This search determines which of 10 crystals that contain phosphorus reaches a Young's modulus of 70 GPa within 6 GPa. The Young's modulus is obtained with PBEsol in the unnamed plane-wave code, for one candidate per run.

Values of mean nearest-neighbour distance for all candidates are available from earlier calculations and are given in the table.

| candidate | structure | mean nearest-neighbour distance (Å) |
|---|---|---|
| In3As2P | Pmm2 | 2.5871 |
| Ta3PC2 | R32 | 2.3125 |
| SrPdP | P6_3/mmc | 2.6554 |
| Al4PN3 | P-43m | 1.9923 |
| MgCu4P2 | P4_2/mnm | 2.3387 |
| NaHgP | P6_3mc | 2.6229 |
| Zn3In3AsP2Te3 | Cm | 2.4713 |
| Al4SbAsP2 | Pmm2 | 2.4328 |
| Ga3B2P5 | R3m | 2.1308 |
| Ga2InP3 | P6_3mc | 2.3860 |

Among crystals that contain phosphorus, a larger mean nearest-neighbour distance has mostly gone with a lower Young's modulus in earlier results. The next candidate is chosen on this basis. The first candidate is Ga2InP3. Its Young's modulus is 108 GPa. Since the value exceeds the target, the search moves to a larger mean nearest-neighbour distance. Zn3In3AsP2Te3, at 2.4713 Å, gives 68 GPa. This crystal is the one sought, and the search ends.